**Screening films that contain iron for a target maximum atomic spin moment**

The task is to find which of 10 films that contain iron has a maximum atomic spin moment of 3.00 μB, within 0.01 μB. The maximum atomic spin moment is calculated for one candidate at a time with HSE06 in the unnamed code. These calculations start from structures relaxed with another method, PBEsol. The following table lists the density of states near the Fermi level for each candidate, taken from earlier calculations.

```
candidate,crystal structure,film,DOS within 0.2 eV of the Fermi level (states/eV per atom)
CrFeCoGe(110),F-43m,4.0 Å,0.308
InFe4Sn3(10-11),–,"8 Å, In at the surface",0.336
AlGa2Fe4(001),–,"10 Å, Ga at the surface",0.260
Fe2Co3(0001),–,"10 Å, Fe at the surface",0.567
Fe2Si(11-20),P-3m1,3.9 Å,0.299
FeSn(10-11),–,"8 Å, Sn at the surface",0.284
Fe4Sn3Pb(10-11),–,"8 Å, Pb at the surface",0.288
Fe2B(100),I4/mcm,7.5 Å,0.266
Al3Fe4(001),–,"10 Å, Al at the surface",0.282
AlFe4Si2(001),–,"10 Å, Si at the surface",0.233
```

The choice of candidate follows a trend from earlier results for films that contain iron: where the density of states near the Fermi level is higher, the maximum atomic spin moment is mostly larger as well. The first run, for AlGa2Fe4(001), yields a maximum atomic spin moment of 2.81 μB. To raise the result, the search moves to a higher density of states near the Fermi level, choosing InFe4Sn3(10-11) (0.336 states/eV per atom). Its result is 3.00 μB. This crystal is the one that was looked for, and the search ends after two runs.